With PBE+D3(BJ) in GPAW, the minimum direct gap of 11 crystals that contain selenium is calculated in turn to find one within 0.04 eV of 0.84 eV.

For each candidate, the volume per atom is known from earlier calculations:

| candidate | structure | volume per atom (Å³) |
|---|---|---|
| ZrSnSe3S | Cm | 24.505 |
| Ga8TeSe7 | P3m1 | 25.277 |
| Ga3Te2Se | C2/m | 28.138 |
| WSeS | P6_3mc | 18.518 |
| Ga8Se7S | Cm | 24.199 |
| WMo3Se5S3 | Pm | 18.848 |
| W4Se7S | Cm | 19.507 |
| YGaSe3 | P3m1 | 26.118 |
| ScInSe3 | P3m1 | 26.063 |
| Cu2WSe2S2 | P2 | 22.238 |
| Bi3As3Te4Se2 | P3m1 | 27.779 |

Earlier results for crystals that contain selenium show that those with a larger volume per atom mostly have lower values of minimum direct gap. This guides the choice.

1. Calculated first, WSeS gives 1.72 eV.
2. The value is too high, so Ga8TeSe7 is tried next for its larger volume per atom of 25.277 Å³. It gives 0.56 eV.
3. The last two results, joined by a straight line, suggest a volume per atom of about 23.646 Å³. Among the rest, Ga8Se7S (24.199 Å³) is nearest. It gives 0.86 eV.

The search therefore ends here with the crystal sought.